### Finding a wanted density of states near the Fermi level among crystals that contain germanium

Which of 10 crystals that contain germanium has a density of states near the Fermi level of 0.084 states/eV per atom, within 0.009 states/eV per atom? You calculate the density of states near the Fermi level for one candidate at a time with revTPSS in VASP 6.6.1. The crystal structures were relaxed with rev-vdW-DF2 before these calculations. The table gives the mean atomic mass, already known, for every candidate.

| candidate | mean atomic mass (u) |
|---|---|
| Si3GeSn2C4 (R3m) | 44.2 |
| Si4Ge4PbC (R3m) | 62.2 |
| GeSe (NiAs type) | 75.8 |
| GaGe2SbTe5 (P3m1) | 108.3 |
| GaInGe2Te5 (P3m1) | 107.5 |
| GeSe (zinc blende) | 75.8 |
| Ga2Ge2S5 (P-3m1) | 49.4 |
| ScGaGe2Te5 (P3m1) | 99.8 |
| Ga2Ge2Se5 (P-3m1) | 75.5 |
| Ga2Ge2Te5 (P-3m1) | 102.5 |

We pick candidates with a simple rule that holds for crystals that contain germanium: a higher mean atomic mass usually comes with a higher density of states near the Fermi level.

The search begins with GeSe (zinc blende). The calculation yields a density of states near the Fermi level of 0.158 states/eV per atom.

To bring the value down, you take Ga2Ge2S5, with a lower mean atomic mass (49.4 u), and obtain 0.088 states/eV per atom.

That matches the target of 0.084 states/eV per atom, and the search ends after two runs.